Searching tin-doped crystals for a given maximum gap near the Fermi level

Target: maximum gap near the Fermi level equal to 3.3 eV within 0.1 eV, among 12 tin-doped crystals. Method HSE06, code unnamed, one candidate per run. Known distances to the site's neighbours from earlier calculations, per candidate:

```
candidate,crystal structure,defect,mean distance to neighbours (Å)
ZnSe,wurtzite,"Sn-doped, cell of 36 atoms",2.8326
ZnTe,wurtzite,"Sn-doped, cell of 36 atoms",3.0216
GaCd2AgTe4,I-42m,"Sn-doped, cell of 32 atoms",2.9062
CuPN2,I-42d,"Sn-doped, cell of 40 atoms",1.9927
ZnO,wurtzite,"Sn-doped, cell of 36 atoms",2.1911
LiRuBi2O6,P2_1/c,"Sn-doped, cell of 40 atoms",2.3471
ZrO2,P2_1/c,"Sn-doped, cell of 24 atoms",2.1580
Si2CN4,Aea2,"Sn-doped, cell of 28 atoms",1.8666
ZnGeSb2,I-42d,"Sn-doped, cell of 32 atoms",2.6435
Y2O3,C2/m,"Sn-doped, cell of 30 atoms",2.4566
Hf2CN4,P-3m1,"Sn-doped, cell of 28 atoms",2.0627
CdAg2GeTe4,I-42m,"Sn-doped, cell of 32 atoms",2.7672
```

In tin-doped crystals, the distance to the site's neighbours and maximum gap near the Fermi level have mostly moved in opposite directions in earlier results: a larger distance to the site's neighbours, a smaller maximum gap near the Fermi level. That is used to pick the next candidate.

The first run, for Sn-doped ZnO, gives 1.6 eV. The result is too low. Sn-doped Si2CN4, whose distance to the site's neighbours is 1.8666 Å and so smaller, gives 3.3 eV. That is close enough to 3.3 eV to be within the tolerance, so this crystal is the one sought.